The question is at which pressure the lattice parameter a of LiNbO3 (R-3c) reaches 5.104 Å, within 0.007 Å. Calculations with PBEsol in VASP 6.6.1 answer it. Runs could be performed at 0, 4, 8 and 16 GPa and at no other settings.

A first calculation at 4 GPa gives 5.141 Å.

It is known that pressure usually shortens the lattice parameters. As the current value is too high, the next run uses 8 GPa and gives 5.105 Å. This falls within the tolerance, which concludes the search.